Sought: the biaxial strain in its plane that gives GeTe (single layer) a minimum direct gap of 0.57 eV, within 0.02 eV. All runs were made with RPBE in PySCF. Prior to these calculations, all structures were relaxed with PBEsol. No settings other than -1.5, 0, +1.5 and +3 % were considered in the calculations.

First, a run at 0 % is performed, giving 0.78 eV. This is too high, and the direction cannot be told from one run, so a second run is made at +3 %, giving 0.96 eV. The direction of the last step proved wrong, and the setting is changed to -1.5 %, on the other side. This gives 0.56 eV. This value lies within the tolerance, so the search was concluded after three runs. From an interpolation between the runs, exactly 0.57 eV is expected at about -1.43 %.